Calculations with vdW-DF-C09, run in SIESTA, are used to find the biaxial strain in the (001) plane that gives La2CuAuSe4 (Pma2) a minimum direct gap of 1.053 eV within 0.009 eV. Structural relaxation had been carried out earlier with PBEsol, not with the method of these calculations. The runs are restricted to the settings -3.6, -2.4, -1.2 and 0 %. Intermediate values cannot be computed.

A first run is made at 0 %. It gives 0.993 eV. Since the first run was made at an extreme setting and returned a value that was too low, the search can continue in one direction only. The next run used -1.2 % and gave 1.056 eV. This agrees with the target of 1.053 eV within the tolerance. The search stops.